Here the aim is to find, among 12 hafnium vacancies, one with a defect formation energy of 5.52 eV, within 0.50 eV. The calculations use SevenNet-0 in SevenNet and cover one candidate at a time.

Below, the maximum shift of a host atom of each candidate is given. All values stem from earlier calculations.

```
candidate	crystal structure	defect	max. shift of a host atom (Å)
HfCo2Si2	I4/mmm	Hf vacancy, −1.5% biaxial strain in the (001) plane, cell of 24 atoms	0.114
HfTaSi	Pnma	Hf vacancy, cell of 23 atoms	0.086
ZrHf2TiO8	I-42m	Hf vacancy, cell of 23 atoms	0.485
MgHf2ZnO6	R3	Hf vacancy (site 2 of 2), cell of 39 atoms	2.940
Hf3Al4C6	R-3m	Hf vacancy (site 1 of 2), cell of 51 atoms	0.197
Hf3TiN4	Pmm2	Hf vacancy (site 1 of 3), cell of 31 atoms	0.095
HfNb2CN2	P-3m1	Hf vacancy, cell of 23 atoms	0.108
Zr3Hf2N5	C2/m	Hf vacancy, cell of 29 atoms	0.162
Hf2AlPt2Sb	I-42d	Hf vacancy, cell of 23 atoms	0.107
Hf2SnC	P6_3/mmc	Hf vacancy, cell of 31 atoms	0.136
HfTaNbC3	P3m1	Hf vacancy, cell of 23 atoms	0.070
ZrHfSnSe6	–	Hf vacancy, sheet, cell of 35 atoms	0.174
```

Earlier results for hafnium vacancies show that those with a larger maximum shift of a host atom mostly have a higher defect formation energy. This guides the choice.

1. The search starts with the Hf vacancy in HfTaSi. It gives 3.42 eV.
2. The result is too low. The next candidate is the Hf vacancy in ZrHf2TiO8, with a larger maximum shift of a host atom of 0.485 Å. It gives 15.89 eV.
3. On a straight line through the last two points, the target lies at a maximum shift of a host atom of about 0.153 Å. The Hf vacancy in Zr3Hf2N5, with 0.162 Å, is nearest among those left. Its result is 2.80 eV.
4. A linear estimate from the last two results places the target near a maximum shift of a host atom of 0.229 Å. The closest remaining candidate is the Hf vacancy in Hf3Al4C6 (0.197 Å). It gives 7.25 eV.
5. The value is too high. So the search moves to a smaller maximum shift of a host atom. The next candidate is the Hf vacancy in ZrHfSnSe6 (0.174 Å), which gives 5.82 eV.

This crystal fits. Five runs were made in all.